We search 11 crystals that contain nickel for a density of states near the Fermi level of 0.398 states/eV per atom, within 0.030 states/eV per atom, and calculate the density of states near the Fermi level for one candidate at a time with LDA in Quantum ESPRESSO. The table below lists the known mean atomic mass of each candidate.

```
candidate          mean atomic mass (u)
CoNi2Pd3 (C2/m)                   82.60
MgNi3Si (Pm-3m)                   45.69
NiGe2 (fluorite)                  67.98
TiGaNi2 (Heusler)                 58.74
MnFe2Ni3 (P4/mmm)                 57.12
FeNiS4 (P2/m)                     40.46
LaNi2Si2 (I4/mmm)                 62.49
Al5Ni2 (R-3m)                     36.04
TaNi3CuW (R3m)                   100.74
La2NiSi3 (P-6m2)                  70.13
AlNi (CsCl type)                  42.84
```

To choose the next candidate, I rely on earlier results for crystals that contain nickel: those with a higher mean atomic mass mostly have a higher density of states near the Fermi level.

The search opens with TaNi3CuW, which gives 1.199 states/eV per atom. Since the last value is too high, the next candidate is MnFe2Ni3, with a lower mean atomic mass of 57.12 u. We obtain 1.096 states/eV per atom. To bring the result down, we look for a crystal with a lower mean atomic mass. FeNiS4, at 40.46 u, gives 0.552 states/eV per atom. Because the result is too high, we move to a lower mean atomic mass and choose Al5Ni2 (36.04 u). Its result is 0.379 states/eV per atom. The result falls within the tolerance, so this is the crystal the search is after.